At which thickness of a film with (110) faces does the mean nearest-neighbour distance of TaW (CsCl type) reach 2.759 Å, within 0.001 Å? Calculations with EAM in LAMMPS 22 Jul 2025 answer this. The runs are limited to 4.6, 6.9, 9.2 and 11.5 Å.

At 11.5 Å, the first run yields 2.768 Å. The first run at an extreme setting gave a value that was too high. This leaves settings on one side only. We therefore try 9.2 Å. The result is 2.764 Å.

The direction was right, the step too short. So we continue to 4.6 Å. The result is 2.751 Å. The target lies between the results at 4.6 Å and 9.2 Å. The next run is at 6.9 Å, between the two. It gives 2.759 Å. The result lies within the tolerance. No further runs are needed.

Here are the runs described above, listed in the order made.

```
thickness (Å)	mean nearest-neighbour distance (Å)
11.5	2.768
9.2	2.764
4.6	2.751
6.9	2.759
```